Out of 12 crystals of space group I-42d, we want the one with a mean nearest-neighbour distance of 2.42 Å, give or take 0.04 Å. Each candidate gets its own r2SCAN run in VASP.

The table lists the mean atomic mass for each candidate. We have those numbers already.

```json
[
  {"candidate": "CuBiS2", "mean atomic mass (u)": 84},
  {"candidate": "GaAgSe2", "mean atomic mass (u)": 84},
  {"candidate": "SnO2", "mean atomic mass (u)": 50},
  {"candidate": "GaInN2", "mean atomic mass (u)": 53},
  {"candidate": "SiO2", "mean atomic mass (u)": 20},
  {"candidate": "MgCdO2", "mean atomic mass (u)": 42},
  {"candidate": "SnS2", "mean atomic mass (u)": 61},
  {"candidate": "InCuTe2", "mean atomic mass (u)": 108},
  {"candidate": "MgGeN2", "mean atomic mass (u)": 31},
  {"candidate": "GaAgO2", "mean atomic mass (u)": 52},
  {"candidate": "MgCN2", "mean atomic mass (u)": 16},
  {"candidate": "SnSe2", "mean atomic mass (u)": 92}
]
```

Earlier results for crystals of space group I-42d show a pattern. Those with a higher mean atomic mass mostly have a larger mean nearest-neighbour distance. We use that to pick the next candidate.

Let's begin with SnSe2. We get 2.55 Å. The value is too high, so we move to a lower mean atomic mass. We take CuBiS2 (84 u) and get 2.42 Å. That is within the tolerance of the target. So we have found it, after two runs.